# C-axis Drude plasma energy screening across crystals of space group I4/mmm

Target: a c-axis Drude plasma energy of 6.948 eV, within 0.200 eV, among 8 crystals of space group I4/mmm. Each candidate is calculated separately with PBEsol in the unnamed plane-wave code. For each candidate, the Fermi velocity from earlier calculations is as follows.

```
candidate,mean Fermi velocity (×10⁵ m/s)
Au2Pd,9.187
In,16.077
Hf2Mo,3.247
AgAu2,11.865
AlCuPd2,9.973
AlCuPt2,9.466
InAu2,11.239
Ti2Mo,2.633
```

Trend for crystals of space group I4/mmm from earlier results: higher Fermi velocity, mostly higher c-axis Drude plasma energy. The search follows this trend.

1. The first candidate is AlCuPd2. Its c-axis Drude plasma energy comes out as 8.683 eV.
2. Since the result exceeds the target, the search turns to Au2Pd, whose Fermi velocity is lower, at 9.187 ×10⁵ m/s. Its result is 7.338 eV.
3. Too high. Moving to a lower Fermi velocity, Hf2Mo (3.247 ×10⁵ m/s) is calculated next and gives 4.297 eV.

The closest result was that of Au2Pd, 7.338 eV. By the computed values and the search rule, the wanted Fermi velocity lies between 3.247 ×10⁵ m/s and 9.187 ×10⁵ m/s. The list of untried candidates contains none in this range, and the search ends here without a match.